### Finding a wanted transverse speed of sound among crystals that contain molybdenum

Among 13 crystals that contain molybdenum, one is sought whose transverse speed of sound equals 4.783 km/s within 0.090 km/s. Each candidate is calculated in turn with PBEsol in the unnamed plane-wave code.

Earlier calculations give the volume per atom of each candidate, as listed in the following table.

```
candidate   structure  volume per atom (Å³)
HfMoCO           P3m1                11.173
TaWMoN3            R3                10.195
TiTa8NbMo2        P-1                17.119
Al2Mo          P6/mmm                14.852
WMoC              R3m                12.186
ZrMoN            P3m1                13.786
AlRh2Mo        P4/mmm                13.698
TiCu2Mo          Pmmm                13.396
ZrNb2MoN4       P-6m2                10.568
MoB2           P6/mmm                 8.624
Mo3As2P         P-62c                15.251
Ti2AlMo        P4/mmm                15.673
MoB          I4_1/amd                10.158
```

For crystals that contain molybdenum, earlier results show a general trend: where the volume per atom is larger, the transverse speed of sound is mostly lower. This trend guides the choice. The first candidate is WMoC, whose transverse speed of sound comes out as 3.274 km/s. Since the result is below the target, a crystal with a smaller volume per atom is chosen next. This is MoB2, whose volume per atom is 8.624 Å³, and its result is 4.834 km/s. That result is within the tolerance, so this is the crystal that was sought.